For FeClO (P2/c), the strain along [100] under uniaxial stress is sought that brings the transverse strain to -0.33 %, within 0.03 %, using rev-vdW-DF2 calculations in VASP. Calculations are available only at -1, -0.5, +0.5 and +1 %.

Starting at -0.5 %, the value is 0.16 %.

It is known that a crystal that is stretched in one direction usually shrinks across it. The value so far is too high, so the search continues with +1 %, which yields -0.35 %. The value falls within the tolerance, and no further runs are needed.